Target: a density of states near the Fermi level of 0.319 states/eV per atom (within 0.005 states/eV per atom) for MgAu (CsCl type). The thickness of a film with (110) faces is varied and each setting is calculated with LDA in VASP 6.6.1. Structures used here come from an earlier relaxation with PBEsol. The entries for this crystal cover 6.9, 11.5, 16.1 and 20.8 Å and no other settings.

A first calculation at 20.8 Å yields 0.301 states/eV per atom. Because the first run, at the end of the range, gave too low a value, all remaining candidates lie on one side. The next is 11.5 Å, with a result of 0.334 states/eV per atom. The target lies between the results at 11.5 Å and 20.8 Å, so 16.1 Å is next. It gives 0.322 states/eV per atom. This satisfies the tolerance. No more settings are tried.